# Finding a suitable ionisation energy among films with (010) faces

The task was to find which of 12 films with (010) faces had an ionisation energy of 5.66 eV, within 0.05 eV. The ionisation energy was calculated with PBEsol in GPAW for one candidate at a time. For the geometry, structures that had previously been relaxed with LDA were used. Earlier calculations had given the band gap for each candidate, as shown in the following table.

```
candidate        crystal structure                     film  band gap (eV)
Al3GaSbAs3(010)                 Cm                   10.2 Å            0.6
Ge2Sb2Se5(010)                  Cm                   11.2 Å            0.5
Sb4Te3S3(010)                 C2/m                    8.2 Å            0.8
SrLiSb(010)                   Pnma                    4.7 Å            0.8
HfSnS3(010)                   Pnma                    5.5 Å            1.5
ZnHg2Te3(010)                    –  13 Å, Te at the surface            0.7
Ga3AlAs4(010)                   Cm                    7.9 Å            1.5
Ta2O5(010)                    Cmmm                   12.9 Å            0.7
Li3Zn2SbO6(010)               C2/m                   13.4 Å            2.5
ZnCd2Te2Se(010)               Imm2                   10.9 Å            1.1
ZnHg2Te2S(010)                   –   13 Å, S at the surface            0.3
Si2N2O(010)                 Cmc2_1                    8.2 Å            3.2
```

Earlier results showed a trend for films with (010) faces: those with a larger band gap mostly had a higher ionisation energy. This guided which candidate was tried.

I started with ZnHg2Te2S(010), which gave 5.09 eV.

To bring the value up, a candidate with a larger band gap was needed. The choice was ZnCd2Te2Se(010), at 1.1 eV, and its result was 5.13 eV.

This was too low, so a crystal with a larger band gap was chosen next: HfSnS3(010), whose band gap was 1.5 eV. It gave 5.66 eV.

Since this was close enough to 5.66 eV, this crystal was the one looked for and the search ended after three runs.